Finding the biaxial strain in the (010) plane that gives Ga2AsP (Cm) a wanted maximum zone-centre phonon frequency without LO shift

For Ga2AsP (Cm), we look for the biaxial strain in the (010) plane that brings the maximum zone-centre phonon frequency without LO shift to 359.7 cm⁻¹, within 1.0 cm⁻¹. Each setting is calculated with r2SCAN, using the unnamed code. The available settings are 0, +1, +2 and +3 %. Runs at other values are not possible.

Starting at 0 %, the value comes out as 368.6 cm⁻¹. Next run: +2 %, which gives 351.0 cm⁻¹. It was chosen because the first run used a setting at one end of the range and gave too high a value, so all remaining candidates lie on one side. From the last two results, a straight line meets the target at roughly +1.0 %. The run at +1 %, the closest available, gives 359.7 cm⁻¹. With this, the target 359.7 cm⁻¹ is met within the tolerance. The search is complete.